Problem: at which share of Zn replaced by Mg does the lattice parameter c of ZnO (wurtzite) reach 5.1617 Å, within 0.0100 Å? We answer this with calculations using PBE in VASP 6.6.1. The allowed settings are 0, 16.7, 66.7, 83.3 and 100 %, and no others.

At 66.7 %, the calculation gives 5.2102 Å.

The result is above the target. To learn which way the value moves, we run at 100 %. This gives 5.1128 Å.

A straight line through the last two runs reaches the target at about 83 %. The nearest available setting is 83.3 %. It gives 5.1651 Å.

This lies within the tolerance, so we are done.